**Finding a wanted substitution energy among gold-doped crystals**

We search 9 gold-doped crystals for one with a substitution energy of 1.638 eV, within 0.100 eV. Each candidate is calculated in turn with PBE in VASP 6.6.1.

Earlier calculations give the distance to the site's neighbours for every candidate, as listed here.

| candidate | crystal structure | defect | mean distance to neighbours (Å) |
|---|---|---|---|
| HgSO4 | – | Au-doped, sheet, cell of 24 atoms | 2.326 |
| MnSe | NiAs type | Au-doped, cell of 36 atoms | 2.773 |
| Pd | fcc | Au-doped, cell of 27 atoms | 2.803 |
| SrZnPdSi2 | I-4m2 | Au-doped, cell of 25 atoms | 2.542 |
| CdZnS2 | P-4m2 | Au-doped, −1.5% biaxial strain in the (001) plane, cell of 32 atoms | 2.490 |
| CoNi3Si8 | Cmmm | Au-doped, cell of 24 atoms | 2.526 |
| AlNi | R-3m | Au-doped, +1.6% biaxial strain in the (0001) plane, cell of 32 atoms | 2.716 |
| Mg4ZnO5 | R-3m | Au-doped, cell of 40 atoms | 2.300 |
| MgAlAg2 | Heusler | Au-doped, cell of 32 atoms | 2.795 |

Among gold-doped crystals, a larger distance to the site's neighbours has in earlier results mostly gone with a lower substitution energy, and we use this to pick the next candidate.

1. We start with Au-doped MgAlAg2, which gives -0.694 eV.
2. This is too low, so we go to a crystal with a smaller distance to the site's neighbours: Au-doped SrZnPdSi2, whose distance to the site's neighbours is 2.542 Å. It gives -0.376 eV.
3. We need a higher value, so we choose Au-doped HgSO4 with its smaller distance to the site's neighbours of 2.326 Å. It gives 1.691 eV.

This crystal is the one we were looking for.